Calculations with PET-MAD-S 1.6 in UPET determine the biaxial strain in the (001) plane that brings the mean nearest-neighbour distance of TaReMo2P4 (Pmm2) to 2.4356 Å within 0.0020 Å. Only the settings -2, -1, 0, +1 and +2 % are available for runs.

The first run, at 0 %, gives 2.4543 Å. As stretching a crystal usually moves its atoms apart, a value that is too high points to −1 %. That run gives 2.4460 Å. By a straight line through the last two runs, the target lies at about −2.3 %. Run at −2 %, the nearest available: 2.4344 Å. That matches 2.4356 Å within tolerance, and the search stops here, after three runs.